Screening crystals that contain aluminium for a target volume per atom

We have 13 crystals that contain aluminium and want one with a volume per atom of 25.162 Å³, allowing 0.600 Å³. Calculations with PET-OMAD-S+D3(BJ) in UPET are made for one candidate at a time.

The table below lists the mean atomic mass of each candidate, which is already known.

| candidate | structure | mean atomic mass (u) |
|---|---|---|
| AlGa3O6 | Cm | 33.21 |
| AlB3SbAs3 | R3m | 50.74 |
| Al2GaIn2As5 | R3m | 72.79 |
| AlIn2As3 | I-4m2 | 80.23 |
| CaMgAlAgS4 | I-4 | 40.93 |
| TaAlPb2O6 | P4/mmm | 71.83 |
| Al5As2P3 | Imm2 | 37.77 |
| Mg2Al2Se5 | P-3m1 | 55.27 |
| GaAlN2 | Pmc2_1 | 31.18 |
| Al6GaN7 | R3m | 23.55 |
| AlInO3 | R3m | 37.96 |
| GaAlAs2 | P-4m2 | 61.64 |
| GaAlSb2 | I-42d | 85.06 |

We let earlier results for crystals that contain aluminium guide the choice. In those, a higher mean atomic mass mostly came with a larger volume per atom.

1. Starting with GaAlN2, we obtain 10.732 Å³.
2. We fall short of the target, so the next candidate is TaAlPb2O6, with a higher mean atomic mass of 71.83 u. Its result is 11.934 Å³.
3. The value lies below the target. Moving to a higher mean atomic mass, we calculate GaAlSb2, whose mean atomic mass is 85.06 u, and get 27.860 Å³.
4. Joining the last two results by a straight line, we expect the target at a mean atomic mass near 82.82 u. The closest remaining candidate is AlIn2As3 (80.23 u), which gives 25.531 Å³.

At 25.531 Å³, AlIn2As3 meets the target of 25.162 Å³. This ends the search after four runs.